**Finding a crystal with a wanted electron affinity among sheets that contain selenium**

Using HSEsol in VASP, we calculate the electron affinity of 17 sheets that contain selenium one at a time until we find one at 4.65 eV, within 0.07 eV. The crystal structures were relaxed beforehand with PBE+D3(BJ), a different method from the one used for these values. Previous calculations supply the band gap of each candidate. They are summarised in the following table.

```
candidate	form	band gap (eV)
In2SeS	2 layers	2.004
HfSeS	single layer	1.409
GeSn3Se8	single layer	1.006
WSeS	4 layers	1.324
PtSe2	turned 180°, Se over Se	1.403
GeAsSe	single layer	2.767
Ga4TeSe3	2 layers	1.899
ZrHfSe4	single layer	0.999
WMoSe4	single layer	2.070
ZrSe2	2 layers	0.879
Sb2TeSe2	single layer	1.210
BiSbSe2I2	2 layers	2.002
HfSe2	turned 180°, Se over a hollow	1.156
As2Se3	2 layers	1.776
BiSbTeSe2	2 layers	0.833
WSe2	2 layers	1.774
SnSeS	2 layers	1.448
```

For sheets that contain selenium, previous results suggest that the band gap and the electron affinity tend to move in opposite directions: a larger band gap mostly means a smaller electron affinity. The search makes use of this.

1. The first candidate is WSe2, and its electron affinity comes out as 3.66 eV.
2. The target lies higher, so we went to a crystal with a smaller band gap: ZrHfSe4, at 0.999 eV, which gives 5.04 eV.
3. The last two results define a straight line that reaches the target at a band gap of about 1.218 eV. Among those left, Sb2TeSe2 is closest (1.210 eV), and its result is 4.62 eV.

This crystal meets the target within the tolerance, so no further candidates were needed after three runs.